**A search among crystals that contain tungsten for a prescribed volume per atom**

Which of 9 crystals that contain tungsten has a volume per atom of 15.75 Å³, within 0.20 Å³? The candidates are calculated one by one with PBE in GPAW. The known mean atomic masses of the candidates are listed in the table below.

| candidate | structure | mean atomic mass (u) |
|---|---|---|
| PdPtW6 | P4/mmm | 175.6 |
| Nb2WC3 | P-3m1 | 67.6 |
| Ta2NbWO8 | P2/m | 63.9 |
| WMo4As3P2 | Cm | 85.4 |
| NbWCN | Pmm2 | 75.7 |
| WMoSi2Ge2 | P4mm | 80.2 |
| VWSi2 | Pmm2 | 72.7 |
| NbW3C4 | Imm2 | 86.6 |
| TaWSi2Ge2 | P4/mmm | 94.4 |

Among crystals that contain tungsten, a higher mean atomic mass has mostly gone with a larger volume per atom in earlier results, and the search makes use of this.

The first crystal calculated is VWSi2, with the result 14.16 Å³.

With the value too low, TaWSi2Ge2 is chosen next for its higher mean atomic mass of 94.4 u. Its result is 15.04 Å³.

As the value falls short of the target, the next candidate is chosen with a higher mean atomic mass. This is PdPtW6 (175.6 u), which yields 15.80 Å³.

Having reached the target after three runs, the search ends with this crystal.